# A screen of crystals that contain zinc for a chosen effective hole mass

We screened 9 crystals that contain zinc for an effective hole mass of 0.8 mₑ, within 0.1 mₑ, by calculating one candidate at a time with PBEsol+D3(BJ) in GPAW. The geometries were taken from an earlier relaxation with PBE. Prior calculations supplied the band gap for the candidates, which is tabulated as follows.

\begin{tabular}{lr}
\hline
candidate & band gap (eV) \\
\hline
Zn4TeSe3 (P-43m) & 0.843 \\
Mg2Zn2TeSe3 (Cm) & 1.308 \\
MgZnCd2O4 (Pm) & 0.421 \\
MgZnGa4O8 (F-43m) & 2.579 \\
Na2ZnS2 (Ibam) & 2.250 \\
ZnGeP2 (I-42d) & 1.087 \\
MgZn2CdS4 (P3m1) & 1.459 \\
ZnGeAsP (I2\_12\_12\_1) & 0.516 \\
MgZnCdHgSe4 (Pm) & 0.467 \\
\hline
\end{tabular}

The selection relied on a trend observed earlier for crystals that contain zinc: where the band gap was larger, the effective hole mass was mostly larger as well. The search started with MgZnCd2O4 and obtained 0.3 mₑ. This result was too low, so a crystal with a larger band gap was taken next: ZnGeP2, with 1.087 eV, gave 0.2 mₑ. The calculation for ZnGeP2 departed from the rule of thumb and moved the result away from the target, showing that more than the band gap mattered. We continued the search. To raise the result, we selected MgZn2CdS4, whose band gap of 1.459 eV was larger, and obtained 0.5 mₑ. Since the value fell short of the target, the next candidate was chosen with a larger band gap. The calculation for Na2ZnS2 (2.250 eV) yielded 0.7 mₑ. The search among crystals ended here, as this candidate matched the target within the tolerance.